Here we look for a share of Ge replaced by Sb that brings the lattice parameter c of SiGe2 (I-4m2) to 16.72 Å. The tolerance is 0.03 Å. The runs use r2SCAN in VASP. Pick from 0, 5, 12.5 and 25 %. Those are the only settings we can run.

We start at 5 %. The result is 16.85 Å. The result is too high. To see which way to go, we need a second run. At 12.5 % we get 16.99 Å. Wrong direction. We go to the other side, to 0 %, and get 16.74 Å. That is within the tolerance, so the search stops here.